### A search over the biaxial strain in the (0001) plane for a chosen mean nearest-neighbour distance of Zr3Ti2Pb5O15 (R3m)

Using MACE-MPA-0 in MACE 0.3.16, we seek the biaxial strain in the (0001) plane for which the mean nearest-neighbour distance of Zr3Ti2Pb5O15 (R3m) comes to 2.0818 Å, allowing a tolerance of 0.0006 Å. Only the settings -2.4, -1.2, 0, +1.2 and +2.4 % were available for the calculations, and any answer must be drawn from them.

A first calculation at 0 % gives 2.0785 Å.

The value so far was too low. Because stretching a crystal usually moves its atoms apart, the next run used +1.2 %, which gave 2.0816 Å.

The value is therefore acceptable, and the search concludes after two runs in total.